Search among crystals that contain cobalt for a target volume per atom

The aim of this search is a volume per atom of 7.98 Å³ within 0.20 Å³ among 12 crystals that contain cobalt. The volume per atom of each candidate was calculated individually with SevenNet-l3i5 in SevenNet.

The mean atomic mass of each candidate is already known and is listed in the following table.

| candidate | mean atomic mass (u) |
|---|---|
| FeCoNi (P3m1) | 57.82 |
| CoWSi (half-Heusler) | 90.29 |
| VCo2MoSi2 (P-4m2) | 53.49 |
| CoNiRuSi6 (I4mm) | 43.02 |
| Ti3Co8W (R3m) | 66.58 |
| LiTlCo2 (P6_3/mmc) | 82.30 |
| CoSbS (P2_13) | 70.92 |
| MnCoBiSb3 (Pm) | 114.69 |
| Co2Ni2Pd (R-3m) | 68.33 |
| MnCoB2 (Pmn2_1) | 33.87 |
| TiNbCo6 (P-6m2) | 61.80 |
| CoRu (R-3m) | 80.00 |

Earlier results for crystals that contain cobalt show that those with a higher mean atomic mass mostly have a larger volume per atom. I used this to guide the choice of the next candidate.

Starting with LiTlCo2, I obtain 14.81 Å³. To bring the result down, I turned to CoNiRuSi6, which has a lower mean atomic mass of 43.02 u. Its result is 13.70 Å³. The value is above the target. Moving to a lower mean atomic mass, I calculated MnCoB2, whose mean atomic mass is 33.87 u, and found 8.05 Å³. This crystal is therefore the one I was looking for.